### Searching among crystals of space group R3 that contain oxygen for a chosen Young's modulus

This search asks which of 14 crystals of space group R3 that contain oxygen reaches a Young's modulus of 206 GPa, with a tolerance of 4 GPa. The calculations use rigid-ion Morse in LAMMPS 22 Jul 2025 and treat the candidates one by one. We can draw on earlier calculations here, since they give the volume per atom of every candidate. The table that follows summarizes them.

```
candidate,volume per atom (Å³)
Mg4SiGeSn2O12,10.21
SrTiFe2O6,11.39
ZrTiCo2O6,11.27
AlCuSn2O6,10.35
TiCo2SnO6,11.04
CaMgSn2O6,12.39
Zn4Si3GeO12,8.98
MgTiZnSnO6,10.89
ZrZn2GeO6,10.45
Ti2ZnNiO6,10.38
CrFe3O6,9.59
CaZnSn2O6,12.27
Mg2TiSnO6,11.00
Mg2Zn2Ge3SnO12,10.20
```

Earlier results for crystals of space group R3 that contain oxygen show that those with a larger volume per atom mostly have a lower Young's modulus, and we can use this to guide our choice.

To get started, we calculate ZrTiCo2O6 and obtain 166 GPa.

This is too low, so we next try a crystal with a smaller volume per atom: Ti2ZnNiO6, whose volume per atom is 10.38 Å³. It gives 204 GPa.

That is close enough to 206 GPa, which makes this crystal the one we wanted. We needed two runs to find it.